For ZrTiO4 (P-4m2), we look for the pressure that gives a volume per atom of 10.00 Å³ within 0.02 Å³. Each run is a calculation with PBEsol in VASP. Runs are available at 0, 2, 4, 6 and 8 GPa and at no other settings.

Starting at 0 GPa, the value comes out as 10.40 Å³. It is known that pressure lowers the volume per atom. With the present value too high, the search therefore continues with 2 GPa, and the result is 10.29 Å³. From the last two runs, a linear estimate gives about 7.3 GPa. The next run is made at 8 GPa, the setting closest to it, with the result 9.99 Å³. The result falls within the tolerance, and the search stops after three runs.